The question is at which pressure the volume per atom of Al3As2P (Imm2) reaches 21.371 Å³, within 0.100 Å³. Calculations with PBE in GPAW 26.7.0 answer it. Runs could be performed at 0, 1.5, 3 and 6 GPa and at no other settings.

A first calculation at 0 GPa gives 22.653 Å³. The value so far is too high. Since pressure lowers the volume per atom, the next setting is 3 GPa, which gives 21.803 Å³. The direction was right but the step too small, so 6 GPa is tried next, giving 21.093 Å³. Between the neighbouring settings 3 GPa and 6 GPa the value passes through the target of 21.371 Å³, but neither result is within the tolerance. Of the two, 6 GPa comes closest, with 21.093 Å³. Interpolating linearly, the target would be reached near 4.8 GPa.

All runs are collected in the table below, in chronological order.

```
pressure (GPa)  volume per atom (Å³)
0                             22.653
3                             21.803
6                             21.093
```